### Volume per atom of SrZrO3 (cubic perovskite) versus pressure: search for a target value

Target: a volume per atom of 13.909 Å³ for SrZrO3 (cubic perovskite), within 0.050 Å³. The pressure is varied, and each run is calculated with PBEsol in CP2K. Runs can be made at 0, 1.5, 3 and 6 GPa and at no other settings.

We start at 0 GPa and obtain 14.271 Å³. Because pressure lowers the volume per atom, a value that is too high points to the next setting, 3 GPa. It gives 14.020 Å³. The change went the right way but fell short, so the next run is at 6 GPa, giving 13.789 Å³. No available setting reaches the target of 13.909 Å³ within tolerance. The results for the neighbouring settings 3 GPa and 6 GPa bracket it, but neither is close enough. The closest is 3 GPa, with 14.020 Å³, and a straight line between the two results reaches the target at about 4.4 GPa.